## Finding the strain along [010] under uniaxial stress at which TiVO4 (Cm) reaches a target mean nearest-neighbour distance

For TiVO4 (Cm), the strain along [010] under uniaxial stress is sought at which the mean nearest-neighbour distance comes to 1.837 Å, with a tolerance of 0.001 Å. Each run is a PBE calculation in VASP 6.6.1. Calculations are available only at 0, +1, +2 and +3 %.

Beginning at +2 %, the calculation returns 1.840 Å. So far the value is too high. It is known that stretching a crystal usually moves its atoms apart. The next run accordingly used +1 % and obtained 1.837 Å. This satisfies the tolerance around the target 1.837 Å, and the search concludes after two runs.